**The volume per atom of TiO2 (P6_222) as a function of the share of Ti replaced by C**

The task is to find the share of Ti replaced by C that brings the volume per atom of TiO2 (P6_222) to 11.3 Å³, within 0.6 Å³. Each run is a calculation with PBE in ABINIT 10.8.3. Only the settings 0, 33.3, 66.7 and 100 % can be computed. Values between them are not available.

The first setting is 33.3 %. It gives 15.3 Å³.

This is too high. One run does not show which way to go. A second run is therefore made at 0 %. It gives 20.1 Å³.

Drawing a straight line through the last two points, we expect the target near 61 %. The run at 66.7 %, the nearest setting, gives 11.6 Å³.

That value falls within the tolerance, and the search stops here.

The following table summarises the runs. The order is that in which they were carried out.

```
share replaced (%)  volume per atom (Å³)
33.3                                15.3
0                                   20.1
66.7                                11.6
```